At what biaxial strain in the (001) plane is the maximum zone-centre phonon frequency without LO shift of CoSi (P2_13) equal to 426.09 cm⁻¹, within 1.00 cm⁻¹? We answer with PBE runs in VASP. The search is restricted to -1, -0.5, 0, +0.5 and +1 %, since no other settings can be run.

The first run, at −0.5 %, gives 429.36 cm⁻¹. The value is above the target, but one point gives no direction. A second run at +0.5 % gives 420.61 cm⁻¹. Drawing a straight line through the last two points puts the target near −0.13 %. We run the nearest setting, 0 %, and get 423.40 cm⁻¹. Between −0.5 % and 0 % the result passes 426.09 cm⁻¹, but no available setting lies within the tolerance. Best: 0 %, giving 423.40 cm⁻¹. A straight line through the two results gives about −0.23 % for 426.09 cm⁻¹.